Among 10 crystals of three elements, one with a band gap of 2.3 eV, within 0.1 eV, was sought. The band gap was calculated for one candidate at a time with VASP at the r2SCANh level. Structural relaxation had been performed with r2SCAN before the calculations reported here.

The mean atomic mass was available for every candidate in advance and is tabulated below.

| candidate | structure | mean atomic mass (u) |
|---|---|---|
| ZrGeO4 | P2_1 | 38 |
| GaIn5As6 | Cm | 91 |
| In2SeS2 | Imm2 | 75 |
| K3AsS4 | I-42m | 40 |
| HfVF6 | Fm-3m | 43 |
| CaMgO2 | Pmmn | 24 |
| TiRuO3 | R-3 | 39 |
| ScAlN2 | P3m1 | 25 |
| CdHgO2 | R-3m | 86 |
| ScInN2 | P4/mmm | 47 |

Earlier results for crystals of three elements show that those with a higher mean atomic mass mostly have a smaller band gap. This is used to guide the choice of candidates.

In2SeS2 was calculated first, yielding a band gap of 1.2 eV. Since the last result was too low, a candidate with a lower mean atomic mass was taken. For ScInN2 (47 u), 1.6 eV was obtained. The value falls short of the target. Accordingly, ZrGeO4, whose mean atomic mass is lower at 38 u, was calculated next and yielded 4.8 eV. A linear estimate from the last two results indicated a mean atomic mass of about 45 u. The nearest remaining candidate, HfVF6 (43 u), yielded 3.5 eV. The search was stopped after four runs. As follows from the results collected and the rule applied, the wanted crystal should have a mean atomic mass between 43 u and 47 u. No candidate in this interval remains to be tried. Of the values obtained, 1.6 eV for ScInN2 came closest to 2.3 eV.